## Finding the strain along [0001] under uniaxial stress at which Al4CoNiRu2 (R-3m) reaches the wanted density

For Al4CoNiRu2 (R-3m), the aim is to find the strain along [0001] under uniaxial stress at which the density becomes 6.863 g/cm³, within 0.006 g/cm³. This was done with PBE, using VASP. Keep in mind that we can run it at 0, +1.2, +2.4 and +3.6 %, and at no other setting.

The first run, at 0 %, gave 6.994 g/cm³.

Up to now the value is too high. It is known that stretching a crystal usually lowers its density. Following that, the search moves on to +2.4 %, where the result is 6.906 g/cm³.

A linear estimate from the last two runs gives about +3.6 %. The next run was therefore at +3.6 %, the nearest available setting, with a result of 6.864 g/cm³.

That meets the target within the tolerance, so there was no need to go further. In all, the search used three runs.